The task is to identify which of 11 crystals that contain titanium reaches an effective electron mass of 3.8 mₑ within 0.1 mₑ. Calculations with r2SCAN+D3(BJ)-ATM in the unnamed code treat one candidate at a time. The following table reports the band gap of each candidate from earlier calculations.

```
candidate   structure  band gap (eV)
Ti2SiGeO8       I-4m2          3.124
ZrHf2TiO8         R3m          2.339
SrCaTi2O6        Cmmm          2.313
BaTiAl2O6         R32          1.879
TiSiO4          F-43m          4.599
TiSiO4        P-42_1m          2.035
SrCaTi2O6        Amm2          2.489
MgZrTiO5       Cmc2_1          3.753
BaCaTi2O6      P4/mmm          2.258
Ba3Ti2SnO9       Cmmm          2.706
Ti3Br5ClF6         C2          0.864
```

Earlier results for crystals that contain titanium show that those with a larger band gap mostly have a larger effective electron mass. This guides the choice of candidates.

The search starts with SrCaTi2O6 (Amm2), whose effective electron mass comes out as 0.7 mₑ. The result lies below the target. The search therefore moves to TiSiO4 (F-43m), whose band gap is larger at 4.599 eV, and obtains 3.8 mₑ. With this result the search for a crystal matching 3.8 mₑ is complete.